**Target mean nearest-neighbour distance of HfTa2NbC4 (I4/mmm): scan in biaxial strain in the (110) plane**

For HfTa2NbC4 (I4/mmm), the biaxial strain in the (110) plane is varied until the mean nearest-neighbour distance is within 0.001 Å of 2.256 Å. All runs use PET-MAD-S 1.6 in UPET. The data set contains runs at 0, +0.75, +1.5 and +2.25 % and at no other settings.

The first run, at 0 %, gives 2.247 Å. +0.75 % is chosen next. The value so far is too low, and stretching a crystal usually moves its atoms apart. The run with +0.75 % gives 2.253 Å. The last step moved in the right direction but not far enough. The next run, at +2.25 %, gives 2.260 Å. Fitting a straight line to the last two results puts the target near +1.39 %. The run at +1.5 %, the closest available setting, gives 2.256 Å. This is within the tolerance, and the search ends.